For Al2PN (R3m), the aim was to find the biaxial strain in the (0001) plane at which the mean nearest-neighbour distance reaches 2.019 Å, to within 0.001 Å. The calculations were made with PBE+D3(BJ) in VASP 6.6.1. As it stands, we can compute results at -2.4, -1.6, -0.8 and 0 % and at no other settings.

The starting point was −1.6 %, where the result was 2.014 Å. With the result too low, I relied on the fact that stretching a crystal usually moves its atoms apart. That points towards 0 %, which gave 2.024 Å. The last two runs, joined by a straight line, suggest about −0.80 %. At −0.8 %, the nearest setting available, the result was 2.019 Å. As this is within the tolerance, no further runs were needed. The search took three runs in total.